The task is to find the strain along [1-100] under uniaxial stress that brings the uniaxial stress of WMo3Se8 (P-6m2) to −1.79 GPa, within 0.20 GPa, using PBE+D3(BJ) in the unnamed plane-wave code. Before guessing, remember that the setting can only be -1, -0.5, +0.5 and +1 %, because those are the runs we are able to do.

First we try +0.5 %, which gives 0.88 GPa.

With the value too high, and given that more stretching needs more tensile stress, the next setting to try is −1 %. It gives −1.84 GPa.

That is within the tolerance, so we stop.

Between the runs, an interpolation puts exactly −1.79 GPa at about −0.972 %.